At which biaxial strain in the (0001) plane does the strain normal to the plane of Ti2BrN (P-6m2) come to 0.634 %, within a tolerance of 0.080 %? To answer this, a series of PBE calculations was run in CP2K. Calculations are available only at -2, -1, +1 and +2 %, so the answer can be given only in terms of these settings.

Starting at +1 %, the first run returns −0.317 %. It is established that a crystal that is stretched in a plane usually gets thinner across it. As the value found up to this point is too low, the search continued at −2 %, where the calculation gave 0.779 %. The target is now enclosed by the runs at −2 % and +1 %, so the next calculation is made at −1 %, in between, and it returns 0.378 %. At this point the search stops without success. The results for −2 % and −1 % enclose the target of 0.634 %, yet these neighbouring settings both miss the tolerance. Of the two, −2 % comes closest with 0.779 %, and a linear estimate between them puts the target at approximately −1.6 %.